The question is which biaxial strain in the (111) plane brings the mean nearest-neighbour distance of CoSi (P2_13) to 2.2793 Å, within 0.0006 Å. It is answered with PET-MAD-S 1.6 in UPET. The data set covers 0, +0.5, +1 and +1.5 % and no other settings.

At +0.5 %, the first run gives 2.2832 Å.

The last value was too high. It is known that stretching a crystal usually moves its atoms apart. The next run therefore uses 0 %, and the result is 2.2794 Å.

The target is met at 0 %, with 2.2794 Å, after two runs.